**Strain along [010] under uniaxial stress as a control on the minimum direct gap of Zn4SiGe3N8 (P1)**

Using r2SCAN+D3(BJ) in the unnamed plane-wave code, we searched for the strain along [010] under uniaxial stress giving a minimum direct gap of 2.502 eV for Zn4SiGe3N8 (P1), to within 0.005 eV. The available runs covered -2.4, -1.2, 0, +1.2 and +2.4 % and no other settings.

We started at -1.2 %, which gave 2.516 eV. Too high, with no direction known from one run: the next run was at 0 % and gave 2.493 eV. No available setting reached the target of 2.502 eV within the tolerance. It lay between the results for the neighbouring settings -1.2 % and 0 %, of which 0 % was closer at 2.493 eV. Drawing a straight line between the two gave about -0.5 %.